Sought is the crystal among 10 crystals that contain aluminium with a formation energy of -1.3609 eV/atom, within 0.0500 eV/atom. The formation energy is calculated one candidate at a time with r2SCAN in VASP.

The following table gives the mean atomic mass of each candidate, known in advance.

```
candidate          mean atomic mass (u)
Ti2AlW (P4_2/mmc)                  76.6
AlAgS2 (Amm2)                      49.7
AlGa4In3P8 (Pm)                    56.1
NbAl6W2 (C222)                     69.2
Al4Co3Rh (Im-3m)                   48.5
Sc2AlInN4 (Cm)                     36.0
Zn2AlCuTe4 (Ama2)                  91.5
Al2B3As5 (R3m)                     46.1
AlCuPt (Imma)                      95.2
LuAl3O6 (R3)                       35.2
```

For crystals that contain aluminium, earlier calculations indicate that the formation energy is mostly higher where the mean atomic mass is higher. Candidates are selected with this in mind.

For NbAl6W2, the first candidate, the formation energy comes out as -0.0701 eV/atom. This is too high, so a crystal with a lower mean atomic mass is taken next: Al2B3As5, with 46.1 u. It gives -0.1009 eV/atom. Since the value is too high, LuAl3O6 is calculated next for its lower mean atomic mass of 35.2 u. The result is -3.4169 eV/atom. A straight line through the last two results puts the target at a mean atomic mass of about 42.0 u. Sc2AlInN4 comes nearest among those left (36.0 u) and gives -1.3541 eV/atom. This crystal is therefore the one that was sought, and the search ends.